Which biaxial strain in its plane gives CdI2 (single layer) a film height of 3.37 Å, allowing 0.01 Å? The answer comes from calculations with PW91, run in Quantum ESPRESSO. Runs can only be done at -2, -1, 0, +1 and +2 %. Nothing in between is available.

The first run, at -2 %, gives 3.52 Å. With the first run at an extreme setting giving too high a value, there was only one way to go, and -1 % was run next, giving 3.48 Å. The linear estimate from the last two runs puts the target near +1.7 %. We run at +2 %, the closest setting, and obtain 3.37 Å. That is close enough to the target of 3.37 Å, so the search stops here after three runs.

For reference, the runs are collected here in the order in which they were carried out.

```
strain (%)  height (Å)
-2                3.52
-1                3.48
2                 3.37
```